We look for the strain along [100] under uniaxial stress that gives Mg7ZnO8 (Cmmm) a mean nearest-neighbour distance of 2.071 Å, within 0.001 Å. Each run is an LDA calculation in VASP. Runs were possible at a fixed set of settings only. These were -2.25, -1.5, -0.75 and 0 %.

The search begins at -1.5 %, with a result of 2.066 Å. The current value is too low. Here the physics helps, since stretching a crystal usually moves its atoms apart. The next setting is therefore 0 %. It gives 2.078 Å. Draw a straight line through the last two points. It reaches the target near -0.87 %. At -0.75 %, the nearest option, the result is 2.072 Å. This is close enough to the target of 2.071 Å. The search stops after three runs.